Here I looked for the biaxial strain in the (001) plane that gives WO3 (P-42_1m) an in-plane stress of 1.8 GPa, allowing a deviation of 0.1 GPa. All runs used PET-OMAD-S in UPET. One thing to be aware of is that the setting cannot be varied freely. Runs are possible at -1.5, -0.75, +0.75 and +1.5 % and at no other values.

I started at +0.75 %, which gives 1.5 GPa. The current result is too low, and more stretching needs more tensile stress. Putting those two together, the next setting to try was +1.5 %. It gave 2.2 GPa. Between +0.75 % and +1.5 % there is no setting left to try, and neither result is within the tolerance of the target. The target, 1.8 GPa, lies between them. The nearest result is that of +0.75 %, 1.5 GPa, and a linear interpolation puts the crossing at about +1.07 %.